Candidates among crystals that contain indium with a prescribed band gap

Which of 9 crystals that contain indium has a band gap of 3.295 eV, within 0.100 eV? The band gap is calculated for one candidate at a time, with PBE0 in VASP 6.6.1. Prior to these calculations, all structures were relaxed with PBEsol.

The candidates are listed below together with their known mean atomic mass.

```
candidate	mean atomic mass (u)
Ga3InN4 (P-4m2)	47.50
AlIn3As4 (P-43m)	83.89
AlGaIn2As4 (Pmm2)	78.25
AlGaIn2O4 (P-3m1)	48.79
Y2AlInN4 (P2/m)	46.96
In2SbAs (P-4m2)	106.58
VInO4 (I4_1/a)	38.29
In6SbAs4P (Cm)	95.11
GaInN2 (I-42d)	53.14
```

For crystals that contain indium, earlier results indicate that the band gap mostly falls as the mean atomic mass rises. Candidates were therefore chosen on this basis.

VInO4 is calculated first. A band gap of 3.895 eV is obtained.

The last value lies above the target. Moving to a higher mean atomic mass, Ga3InN4 (47.50 u) is calculated, and 2.782 eV is obtained.

The straight line through the two latest results indicates a mean atomic mass of about 43.25 u. Among those left, Y2AlInN4, at 46.96 u, is nearest. It yields 3.331 eV.

The target 3.295 eV is thereby met, so this crystal was taken as the one looked for.